### A target minimum direct gap among crystals of space group R3m

We seek a crystal among 14 crystals of space group R3m with a minimum direct gap of 2.74 eV, within 0.10 eV. The minimum direct gap is computed for one candidate at a time. The calculations use revPBE in Quantum ESPRESSO 7.5. Before these calculations, the structures had been relaxed with PBE. The table below lists the known mean atomic mass of each candidate.

| candidate | mean atomic mass (u) |
|---|---|
| HgPbS2 | 117.98 |
| CdPbS2 | 95.93 |
| LaScSb2O6 | 52.34 |
| Al2O3 | 20.39 |
| CsGeBr3 | 89.05 |
| SnPbTeS | 121.39 |
| LuSc3AlN5 | 40.69 |
| AlBSbAs | 58.62 |
| InGaZnO4 | 44.85 |
| Y2ZnO4 | 43.88 |
| Si4SnC5 | 29.11 |
| YSc3AlN5 | 32.08 |
| MgAl2O4 | 20.32 |
| AlBN2 | 16.45 |

For crystals of space group R3m, mean atomic masses and minimum direct gaps mostly move in opposite directions in earlier results. So a higher mean atomic mass points to a smaller minimum direct gap. The choice follows this rule.

1. First candidate: LuSc3AlN5, with a minimum direct gap of 1.30 eV.
2. The value is too low. We choose AlBN2, whose mean atomic mass is lower, at 16.45 u. It returns 4.04 eV.
3. The linear estimate from the last two results is a mean atomic mass of about 27.95 u. The closest remaining candidate is Si4SnC5, with 29.11 u. Its result is 2.69 eV.

This crystal fits. The search is complete after three runs.